We determine, with SevenNet-0 in SevenNet, the pressure at which Fe2CoNi (Cm) attains a lattice parameter a of 8.347 Å to within 0.009 Å. The accessible settings are restricted to 0, 2.5, 5 and 10 GPa.

We begin at 5 GPa and obtain 8.305 Å.

The current value is too low, and pressure usually shortens the lattice parameters. The search therefore moves to 0 GPa, with 8.406 Å.

Linear estimation puts the target at about 2.9 GPa. The nearest setting available is 2.5 GPa, giving 8.352 Å.

This is within tolerance, and the search ends.